One candidate at a time, the density is calculated with PBEsol+D3(BJ) in VASP 6.6.1 until one of 8 crystals that contain nitrogen gives 3.671 g/cm³ within 0.400 g/cm³.

Candidates with their known mean atomic mass:

\begin{tabular}{lrr}
\hline
candidate & structure & mean atomic mass (u) \\
\hline
HfN & rock salt & 96.2 \\
TaN & P6/mmm & 97.5 \\
AlN & zinc blende & 20.5 \\
TaN & rock salt & 97.5 \\
PbHNO4 & P1 & 40.9 \\
HfN & zinc blende & 96.2 \\
BN & R3m & 12.4 \\
GeCN2 & R-3m & 28.2 \\
\hline
\end{tabular}

Among crystals that contain nitrogen, those with a higher mean atomic mass have mostly had a higher density in earlier results. The choice follows this trend.

The first candidate, PbHNO4, gives 5.155 g/cm³. The result is too high. The next candidate is GeCN2, with a lower mean atomic mass of 28.2 u. It gives 3.421 g/cm³. Search complete after two runs: GeCN2, with 3.421 g/cm³.